# Matching a required longitudinal speed of sound within crystals that contain carbon

Among 12 crystals that contain carbon, I looked for one with a longitudinal speed of sound of 9.53 km/s to within 0.20 km/s, running PET-MAD-S 1.6 in UPET on one candidate after the other.

The mean atomic mass is already known for every candidate and is listed below.

| candidate | structure | mean atomic mass (u) |
|---|---|---|
| TaV3C4 | Pm-3m | 47.73 |
| SiC7 | P-43m | 14.02 |
| ZrMoSiC | R3m | 56.82 |
| Zr2Hf2NbC3N2 | Imm2 | 69.64 |
| HfNbCN | P-6m2 | 74.35 |
| VWPC | R3m | 69.44 |
| Si5GePbC5 | Cm | 40.03 |
| GeSn3C2 | Cmc2_1 | 75.46 |
| Zr6CN5 | C2/m | 52.45 |
| Si3SnC4 | P-43m | 31.38 |
| HfTaC2 | C2/m | 95.87 |
| VSiC2 | P3m1 | 25.76 |

In earlier results for crystals that contain carbon, the mean atomic mass and the longitudinal speed of sound mostly move in opposite directions. A higher mean atomic mass therefore points to a lower longitudinal speed of sound, and that guides the choice.

First up is HfNbCN. Its longitudinal speed of sound comes out at 5.96 km/s.

Too low. The next candidate is TaV3C4, whose mean atomic mass is lower at 47.73 u, and it gives 7.37 km/s.

Since the value falls short, a candidate with a lower mean atomic mass comes next. That is Si3SnC4 (31.38 u), which gives 9.46 km/s.

Si3SnC4 meets the target of 9.53 km/s with 9.46 km/s, after three runs.